The aim was to find the biaxial strain in the (001) plane that brings the strain normal to the plane of CrO (P4_2/mmc) to -0.6 %, within 0.1 %. The calculations used r2SCAN in VASP. Only the settings -1.6, -0.8, +0.8 and +1.6 % can be computed.

The starting point was +1.6 %, which gave -1.2 %. So far the result is too low. It is known that a crystal that is stretched in a plane usually gets thinner across it. The search therefore moves to -0.8 %. There the value is 0.6 %. Drawing a straight line through the last two results gives about +0.80 % for the target. The closest setting available, +0.8 %, gave -0.6 %. This lies within the tolerance of the target value. No further runs are needed.